### Biaxial strain in the (001) plane as a route to a target minimum direct gap in ZrHf3O8 (P-42m)

The aim is to find the biaxial strain in the (001) plane at which ZrHf3O8 (P-42m) has a minimum direct gap of 7.212 eV, within 0.010 eV. Each run is a PBE0@PBE calculation in GPAW. Before these calculations, the structures had been relaxed with PBEsol. The available settings are -0.5, 0, +0.5 and +1 %, and no others can be run.

A first run at +1 % gives 7.028 eV.

The first result, from a setting at the edge of the range, falls short of the target. What is left lies on one side of that setting. The run with 0 % follows, and its result is 7.213 eV. This result is close enough to the target, so no further run is needed.